Formation energy across crystals that contain indium: locating a wanted value

Our target is a formation energy of −0.2199 eV/atom, with a tolerance of 0.0200 eV/atom, somewhere among 9 crystals that contain indium. We calculate the candidates one by one with PET-MAD-S 1.6+D3(BJ) in UPET 0.3.1.

Earlier calculations have already provided the mean nearest-neighbour distance of these candidates. They are listed here.

| candidate | structure | mean nearest-neighbour distance (Å) |
|---|---|---|
| In2SbAs | P-4m2 | 2.692 |
| InBiSb4Te9 | Cm | 2.993 |
| Al3Ga2InAs6 | P3m1 | 2.461 |
| AlIn2AsP2 | Cm | 2.451 |
| Ga3In5Se6S2 | P3m1 | 2.540 |
| AlGaIn2N4 | Cm | 1.968 |
| Al2GaIn2Sb5 | Imm2 | 2.678 |
| In2TeSe | P3m1 | 2.741 |
| In4AsP3 | Pm | 2.553 |

Earlier results for crystals that contain indium show that those with a larger mean nearest-neighbour distance mostly have a higher formation energy. This guides which candidate to try next.

Our first calculation, for Ga3In5Se6S2, gives a formation energy of −0.6853 eV/atom. The target lies above this result, so the search continues with InBiSb4Te9, which has a larger mean nearest-neighbour distance of 2.993 Å. It yields −0.2235 eV/atom. This crystal therefore meets the target of −0.2199 eV/atom, and the search is complete after two runs.